Finding the biaxial strain in the (0001) plane that gives ZnIn2SiO6 (R-3) a wanted volume per atom

Calculations with PBE in VASP are used to determine the biaxial strain in the (0001) plane at which the volume per atom of ZnIn2SiO6 (R-3) comes to 11.22 Å³, within a tolerance of 0.03 Å³. For this question we are restricted to runs at 0, +1, +2 and +3 %.

Starting at +1 %, we obtain 10.99 Å³. The result up to this point is too low. It is known that stretching a crystal usually gives it more volume, so the setting has to be shifted accordingly, and with +3 % the calculation gives 11.33 Å³. A straight line through the last two runs reaches the target at about +2.4 %. The nearest available setting is +2 %, and there the result is 11.16 Å³. In the end, no setting qualifies. The target of 11.22 Å³ falls between the results for the adjacent settings +2 % and +3 %, and both lie outside the tolerance. The closest result belongs to +2 %, namely 11.16 Å³, and linear interpolation between the two indicates that the target would be met at about +2.4 %.